The goal is a volume per atom of 12.5 Å³, within 0.5 Å³, found among 11 crystals of space group P-1. The volume per atom of each candidate is calculated in turn with PBE+U in VASP 6.6.1.

The mean atomic mass of each candidate is known in advance and listed here.

```
candidate   mean atomic mass (u)
Rb4MnGe2O7                    47
CsMnMo2O8                     42
Cs4CoGe2O7                    61
BaYV2O6                       42
Li2FeNiF6                     24
Ca2YV3O8                      32
K2Fe2As2O9                    32
Cs4MnSn2O7                    67
Fe4SiO8                       29
MnAg3I6O18                    51
KFeGe3O8                      34
```

In earlier results for crystals of space group P-1, the volume per atom was mostly larger where the mean atomic mass was higher. This helps decide which candidate to try.

The search opens with Cs4CoGe2O7, whose volume per atom is 23.3 Å³. Since the result is too high, we turn to Ca2YV3O8, which has a lower mean atomic mass (32 u). It gives 12.9 Å³. Ca2YV3O8 meets the target with 12.9 Å³, after two runs.